Ge2PBr (single layer): the biaxial strain in its plane that gives the wanted film height

The aim is a film height of 8.523 Å for Ge2PBr (single layer), within 0.010 Å. The biaxial strain in its plane required is searched for with PBEsol in GPAW 26.7.0. No settings other than -2, -1, 0, +1 and +2 % were considered in the runs.

A first run at 0 % gives 8.461 Å. The value falls short of the target, but the direction of change cannot be told from a single run. A further run at -2 % gives 8.579 Å.

From the last two runs, a straight line suggests about -1.1 %. The closest setting available is -1 %, which yields 8.517 Å. With this, the tolerance is satisfied. In total, three runs were made.